We look for a crystal with an electron affinity of 5.127 eV, allowing 0.050 eV, among 8 films that contain aluminium. One candidate at a time is calculated with PBE+D3(BJ) in VASP. Before these calculations, the structures had been relaxed with another method, PBE. Previous calculations provide the band gap of each candidate. They are listed in the table below.

```
candidate	crystal structure	film	band gap (eV)
AlCuH4(100)	Cmmm	5.9 Å	0.63
LiAlO2(001)	P4_12_12	9.4 Å	3.81
Al4AsP3(11-20)	R3m	5.9 Å	0.39
Al2InAsP2(010)	–	12 Å, As at the surface	1.03
Al2GaInP4(010)	Cm	9.9 Å	1.13
AlIn2SbAs2(11-20)	P3m1	4.4 Å	1.52
Al3Ga2As3P2(100)	Imm2	6.0 Å	0.41
AlGa2P3(010)	Imm2	17.5 Å	1.13
```

To choose among the candidates, we use what earlier results for films that contain aluminium show: a larger band gap mostly comes with a smaller electron affinity. The search starts with AlCuH4(100), which gives 4.096 eV. The result falls short, and the next choice is Al4AsP3(11-20), whose band gap of 0.39 eV is smaller. It yields 5.106 eV. This crystal meets the target of 5.127 eV, and the search stops after two runs.